The aim is to find the biaxial strain in the (001) plane at which InP (zinc blende) attains an in-plane stress of -1.71 GPa, to within 0.20 GPa. Calculations with GFN1-xTB in tblite provide the answer. Runs are available at -2, -1, +1 and +2 % and at no other settings.

The search starts at +2 %, where the result is 1.50 GPa.
The value so far is too high. Since more stretching needs more tensile stress, the search moves to +1 %, which gives 0.76 GPa.
From the last two runs, a linear estimate gives about -2.3 %. The nearest setting we can use is -2 %, which yields -1.62 GPa.
The value now falls within the tolerance, which ends the search after three runs.

The following table collects each run in turn, from first to last.

| strain (%) | in-plane stress (GPa) |
|---|---|
| 2 | 1.50 |
| 1 | 0.76 |
| -2 | -1.62 |